### Searching among crystals of the Cu3Au type for a given minimum optical phonon frequency

Among 14 crystals of the Cu3Au type, which one has a minimum optical phonon frequency equal to 80 cm⁻¹, to within 4 cm⁻¹? We answer this by calculating the minimum optical phonon frequency of candidates in turn, using PET-OMat-S in UPET.

For each candidate the volume per atom has been calculated before, and the values are listed in the table.

| candidate | volume per atom (Å³) |
|---|---|
| FePt3 | 14.9 |
| TiCo3 | 11.4 |
| AgPt3 | 16.0 |
| NiPt3 | 14.5 |
| La3Sn | 32.0 |
| NbZn3 | 15.3 |
| Mg3Ni | 17.6 |
| NbW3 | 17.1 |
| ZrIr3 | 15.7 |
| ScIn3 | 23.5 |
| CoAg3 | 16.4 |
| Mn3Si | 11.7 |
| ZnAl3 | 16.3 |
| NiAg3 | 16.0 |

Previous results for crystals of the Cu3Au type suggest that a larger volume per atom generally accompanies a lower minimum optical phonon frequency. The choice of candidate is guided by this.

Take NiPt3 first. Its calculated minimum optical phonon frequency is 110 cm⁻¹. Since the value is too high, we choose NbW3, with a larger volume per atom of 17.1 Å³, and obtain 83 cm⁻¹. This is the crystal we were looking for, so the search ends here.